# Tuning the mean nearest-neighbour distance of ZnAl2O4 (spinel) by strain along [001] under uniaxial stress

For ZnAl2O4 (spinel), the strain along [001] under uniaxial stress is sought at which the mean nearest-neighbour distance equals 1.9317 Å to within 0.0010 Å. The calculations employ MACE-MPA-0 and were run in MACE. The available settings are limited to -2.4, -1.6, -0.8 and 0 %, and calculations at intermediate values are not possible.

The initial run was made at 0 % and produced 1.9395 Å.

The value obtained so far is too high. Since stretching a crystal usually moves its atoms apart, the next run was made at -0.8 %, which gives 1.9321 Å.

This value agrees with the target of 1.9317 Å within the tolerance, and the search ends here.